Selection of a crystal with a chosen effective hole mass from crystals that contain hafnium

The search concerns 12 crystals that contain hafnium. The aim is to find one with an effective hole mass of 0.80 mₑ ± 0.06 mₑ, calculating the candidates one at a time with PBEsol in SIESTA. The structures used here are those obtained by relaxation with PBE. Earlier calculations provide the following minimum direct gap for the candidates.

| candidate | structure | minimum direct gap (eV) |
|---|---|---|
| SrCaHf2O6 | I-42m | 4.079 |
| Hf5GeN8 | I-4 | 1.879 |
| Zr3HfO8 | Immm | 3.457 |
| Hf3SnO8 | Pmm2 | 2.523 |
| Zr3HfS8 | I-42m | 1.015 |
| Zr3HfSe8 | I-42m | 0.678 |
| Hf3TiO8 | I-42m | 3.472 |
| HfPb4O6 | R-3c | 1.664 |
| Sr2HfTiO6 | Pmm2 | 2.856 |
| Zr6HfGeO16 | C2 | 4.091 |
| HfZnO3 | R3c | 3.456 |
| HfTiS4 | Pc | 0.616 |

Previous results for crystals that contain hafnium relate the two properties. Those with a larger minimum direct gap mostly have a larger effective hole mass, and this directs the choice.

1. For the first candidate, HfTiS4, the calculated effective hole mass is 0.43 mₑ.
2. A value below the target calls for a larger minimum direct gap. The choice is HfPb4O6, whose minimum direct gap is 1.664 eV, and its result is 0.82 mₑ.

HfPb4O6 meets the target with 0.82 mₑ.